A search among crystals of space group C2/m for a given formation energy

Which of 12 crystals of space group C2/m has a formation energy of −0.313 eV/atom, to within 0.050 eV/atom? To answer this, candidates are calculated one after another with PBEsol, using the unnamed plane-wave code.

The search can draw on the mean atomic mass, which is known for each candidate and listed below.

```
candidate    mean atomic mass (u)
VReSi4                      58.25
TiMo3N4                     48.97
NiCuAu2Sn4                 123.88
Y2Hf2O7                     58.80
Hf2V2CN3                    64.11
In2NiCu                     87.97
Ni8Pd3Pt                    81.99
GeSn2Te2Se2                103.31
ScZnAu6                    161.52
Ta8Nb2Si5                  118.26
Li5In3O4                    36.93
VW2Ge6                      94.93
```

The choice among the candidates draws on earlier results for crystals of space group C2/m, in which those with a higher mean atomic mass mostly also have a higher formation energy.

The search started from VReSi4, for which the calculated formation energy is −0.544 eV/atom. Since the value falls short of the target, the next candidate was chosen with a higher mean atomic mass. This is Y2Hf2O7, at 58.80 u, and the result was −3.514 eV/atom. Contrary to the guiding tendency, Y2Hf2O7 led away from the target, which suggests that factors other than mean atomic mass play a part. Further candidates are examined below. As the value is too low, the search moved to a higher mean atomic mass, taking ScZnAu6 (161.52 u). The outcome was −0.326 eV/atom. The target is thus met by ScZnAu6, at −0.326 eV/atom.